### Search over thickness of a film with (11-20) faces for a wanted mean nearest-neighbour distance of MgZnSeS (P3m1)

The aim of this search is to find the thickness of a film with (11-20) faces at which the mean nearest-neighbour distance of MgZnSeS (P3m1) reaches 2.3793 Å, within 0.0020 Å. Each setting is checked by a calculation with r2SCAN in VASP. No runs can be made between the listed settings, which are 4, 6, 8 and 10 Å.

The search begins at 6 Å, where the calculation gives 2.3653 Å.

The value lies below the target. Since one run alone does not reveal the direction, a second run is made at 10 Å, which gives 2.3781 Å.

The result is within the tolerance, so the workflow accepts it and stops the search.